## How a crystal with a target formation energy is picked out from crystals that contain cobalt

The question is which of 13 crystals that contain cobalt has a formation energy of -0.718 eV/atom, within 0.030 eV/atom. It is answered by calculating the formation energy of the candidates one by one, with PET-OMat-S in UPET 0.3.1.

From earlier calculations, the mean nearest-neighbour distance is already available for every candidate. These values are shown below.

```
candidate,mean nearest-neighbour distance (Å)
TiCoSi (Pnma),2.3899
GaInCo2Cu2 (P-6m2),2.4523
FeCoB2 (I-4m2),1.9551
CoRu5 (P-6m2),2.6022
NbAl6Co (C2/m),2.6736
Co2Ni2Ru (R-3m),2.4893
Mn3Co2IrGe6 (Cmmm),2.4813
FeCoPt2 (Pmmm),2.6365
Ti3Co3Si2Ge (P-62m),2.4196
CoAg (Cmmm),2.6589
AlFe2Co3 (P-3m1),2.4564
FeCo8Se3S5 (I4mm),2.2219
TiNbCo2 (P4/mmm),2.5571
```

Earlier results for crystals that contain cobalt show that those with a larger mean nearest-neighbour distance mostly have a higher formation energy. This is used to guide the choice of the next candidate. To begin with, the formation energy of TiCoSi is calculated. It is -0.818 eV/atom. A larger mean nearest-neighbour distance should bring the value up, so GaInCo2Cu2 is chosen, with 2.4523 Å. Its result is 0.106 eV/atom. From the last two results, a straight line suggests a mean nearest-neighbour distance of about 2.3967 Å. The candidate closest to this is Ti3Co3Si2Ge, with 2.4196 Å, and a value of -0.712 eV/atom is found. The crystal that was sought has thus been found.